Identifying a crystal with a target electron affinity among films that contain bromine

Which of 9 films that contain bromine has an electron affinity of 2.97 eV, within 0.08 eV? We calculated the electron affinity with PBE0@PBE in GPAW, one candidate at a time. All structures used here were relaxed beforehand with PBE. For each candidate, the band gap is already available from earlier calculations and is given in the table below.

```
candidate        crystal structure                     film  band gap (eV)
CsGeBr3(11-20)                 R3m                   16.0 Å           3.46
BaBrCl(100)                 P4/nmm                   12.3 Å           6.72
Ca2BrF3(010)                     –   8 Å, Br at the surface           4.65
Mg2PBr(11-20)                  R3m                    4.2 Å           3.25
SrCa2Br2F4(110)                  –  10 Å, Br at the surface           6.21
Li2AgBr3(010)                 C2/m                   18.0 Å           4.56
TlBr(001)                rock salt                   13.5 Å           4.18
K3BrCl2(001)                  Immm                    6.9 Å           5.87
Rb2BrCl(110)                P4/mmm                   11.6 Å           5.77
```

Earlier results establish a tendency within films that contain bromine: those with a larger band gap mostly have a smaller electron affinity. The candidates were chosen with this in mind.

For K3BrCl2(001), the first candidate, the calculation yields 1.00 eV.

As the result falls short of the target, we turned to a crystal with a smaller band gap, namely Mg2PBr(11-20) (3.25 eV), which yields 2.96 eV.

This crystal thus satisfies the target of 2.97 eV within the tolerance and is the one sought.